At which strain along [010] under uniaxial stress does the transverse strain of TiO2 (C2/m) reach -0.248 %, within 0.050 %? Calculations with PET-MAD-S 1.6 in UPET 0.3.1 are used to find out. No setting other than -1.5, -0.75, +0.75 and +1.5 % is available for a run.

Run one is made at -0.75 % and gives 0.236 %. So far the result is too high. It is known that a crystal that is stretched in one direction usually shrinks across it. The search therefore moves to +1.5 %, which gives -0.448 %. A straight line through the last two runs reaches the target at about +0.84 %. The nearest available setting is +0.75 %, which gives -0.230 %. This meets the tolerance. The search is complete.